The task was to set the biaxial strain in the (001) plane so that MgZr2O5 (Cmcm) had a strain normal to the plane of -0.520 %, within 0.100 %. Calculations with PBEsol in VASP 6.6.1 answered it. The answer had to come from runs at -1.5, -0.75, +0.75 and +1.5 %. Those were the only settings allowed.

The first run was at -1.5 %. It gave 1.143 %. A crystal that is stretched in a plane usually gets thinner across it. The value so far was too high, so this fixed the side to search. We ran -0.75 % and obtained 0.554 %.

A linear estimate put the target at about +0.62 %. The next run used +0.75 %, the nearest setting. Result: -0.518 %. This was within the tolerance. The search stopped.

All runs described above are collected here, in the order in which they were done.

| strain (%) | normal strain (%) |
|---|---|
| -1.5 | 1.143 |
| -0.75 | 0.554 |
| 0.75 | -0.518 |